Sr3ZrTi2O9 (P-3m1): transverse strain as controlled by strain along [0001] under uniaxial stress

Target: a transverse strain of 0.8 % ± 0.1 % for Sr3ZrTi2O9 (P-3m1). The setting varied is strain along [0001] under uniaxial stress, and each run is a rigid-ion Morse calculation in LAMMPS 22 Jul 2025. The available settings are limited to -3, -1.5, +1.5 and +3 %.

Run 1 is at −1.5 % and gives 0.4 %.

The value so far is too low. Since a crystal that is stretched in one direction usually shrinks across it, the next run used −3 %, which gave 0.8 %.

The value is accepted, being within the tolerance, and the search ends.